# Setting the volume per atom of Cs2InAgCl6 (Fm-3m) by adjusting the strain along [111] under uniaxial stress

Here the goal is a volume per atom of 28.150 Å³ for Cs2InAgCl6 (Fm-3m), within 0.020 Å³, and the setting to vary is strain along [111] under uniaxial stress. All runs use PBEsol in VASP. Runs were only possible at -2, -1, 0, +1 and +2 %, so the answer is limited to those points.

A first run at 0 % yields 27.966 Å³. So far the result is too low, and stretching a crystal usually gives it more volume. That points to +1 %, and running it gave 28.054 Å³.

From a linear estimate through the last two runs, the target should be near +2.1 %. The closest available setting, +2 %, gives 28.145 Å³. Close enough: the result is within tolerance, and three runs were needed in total.